The question was at which pressure the mean nearest-neighbour distance of ZrSi2GeO8 (C2/m) reaches 1.819 Å, within 0.001 Å. I answered it with r2SCAN calculations in VASP 6.6.1. Runs are possible at 0, 2, 4, 6 and 8 GPa and at no setting in between.

First I tried 0 GPa and got 1.824 Å. With the current value too high, and given that pressure usually brings the atoms closer together, the sensible next step was 4 GPa. It produced 1.815 Å. Drawing a straight line through the last two results puts the target near 2.2 GPa, so I went to the closest setting, 2 GPa, and got 1.819 Å. This lands close enough to the target of 1.819 Å, and the search ended after three runs.